### Finding the share of Ga replaced by Al that gives Ga3InAs4 (Amm2) its wanted density

We ask at which share of Ga replaced by Al the density of Ga3InAs4 (Amm2) reaches 4.47 g/cm³, within 0.05 g/cm³, and answer this with calculations using PBEsol in GPAW. Runs are available at 0, 16.7, 50, 83.3 and 100 % and at no other settings.

Starting at 100 %, we find 4.26 g/cm³. With the first run at the edge of the range and its value too low, every remaining candidate lies on one side. The search turns to 50 % and obtains 4.80 g/cm³. From the last two runs, a linear estimate gives about 81 %. The nearest setting we can use is 83.3 %, which yields 4.44 g/cm³. With this result inside the tolerance, the search concludes.

All of these runs appear in the following table, in the order in which they were carried out.

```
share replaced (%),density (g/cm³)
100,4.26
50,4.80
83.3,4.44
```